The target was a mean nearest-neighbour distance of 2.5628 Å, within 0.0400 Å. The candidates were 11 crystals of space group P2/m. I calculated one at a time, with MACE-MPA-0+D3(BJ) in MACE 0.3.16. Here are the candidates with their known mean atomic masses:

```
candidate     mean atomic mass (u)
AgAsH4O4                      25.1
SrCaLi8B4O12                  16.1
In2SeS                        85.2
InCuI2Br2                     98.7
Mg4TiSnO8                     28.0
ZrPtS4                        69.1
Y3Sc2GaN6                     42.5
CaBrCl                        51.8
Mg4ZrSnO8                     31.1
TiPtS4                        61.9
HfPtS4                        83.6
```

Among crystals of space group P2/m, a higher mean atomic mass mostly goes with a larger mean nearest-neighbour distance. That guides the choice here.

The first candidate was HfPtS4. Its mean nearest-neighbour distance came out at 2.4438 Å. The value was too low, so the next candidate needed a higher mean atomic mass. In2SeS has 85.2 u. Its result was 2.5891 Å. This one fits, so I stopped here.